The aim is a lattice parameter c of 8.3542 Å for KI (NiAs type), within 0.0200 Å, and the pressure needed for it is determined by calculation (MACE-MPA-0, MACE). Calculations can be carried out only at the following settings: 0, 1, 2 and 3 GPa.

A first run was made at 0 GPa, giving 8.6978 Å.

Because pressure usually shortens the lattice parameters, a value that is too high indicates on which side the next setting should lie. The run is therefore made with 1 GPa. It gives 8.4936 Å.

A straight line through the last two runs reaches the target at about 1.7 GPa. The nearest available setting, 2 GPa, was run next and gave 8.4097 Å.

The linear estimate based on the last two runs is about 2.7 GPa. Since 3 GPa is the nearest available setting, it was chosen, giving 8.2937 Å.

The target of 8.3542 Å lies between the results for 2 GPa and 3 GPa, which are neighbouring settings, but neither result is within the tolerance. The closest result, 8.4097 Å, is obtained with 2 GPa. A straight line between the two results reaches the target at about 2.5 GPa.

A summary of all runs is given below, arranged in the order of their execution.

```json
[
  {"pressure (GPa)": 0, "c (Å)": 8.6978},
  {"pressure (GPa)": 1, "c (Å)": 8.4936},
  {"pressure (GPa)": 2, "c (Å)": 8.4097},
  {"pressure (GPa)": 3, "c (Å)": 8.2937}
]
```